The question is at which strain along [010] under uniaxial stress the minimum direct gap of Ge4TeSe2S (Pm) reaches 0.87 eV, within 0.01 eV. I answer it with rev-vdW-DF2 calculations in VASP 6.6.1. My calculations are restricted to the settings -3, -2, -1 and 0 %, so I cannot evaluate any value in between.

My first calculation is at 0 %, with a result of 0.69 eV. The first run, at the extreme end of the available settings, gave a result that was too low, so only the settings on one side of it remain. I continue with -1 %, which gives 0.73 eV. The last step went the right way, but not far enough. I go on to -2 % and obtain 0.79 eV. I estimate the target at about -3.3 % with a straight line through the previous two runs. Running at -3 %, the nearest setting, I obtain 0.87 eV. With this the target is met, and I close the search after four runs.